The question addressed here is what biaxial strain in the (001) plane gives TaMnAlRu (F-43m) a volume per atom of 13.76 Å³, to within 0.01 Å³. Each step is a calculation with vdW-DF-cx, carried out in VASP 6.6.1. The available settings are limited to -1.5, -1, -0.5 and 0 %.

Starting at 0 %, the value obtained is 13.83 Å³. The current value is too high, and stretching a crystal usually gives it more volume. The search therefore continued with -0.5 %, which produced 13.76 Å³. This meets the target within the tolerance, and the search finished after two runs.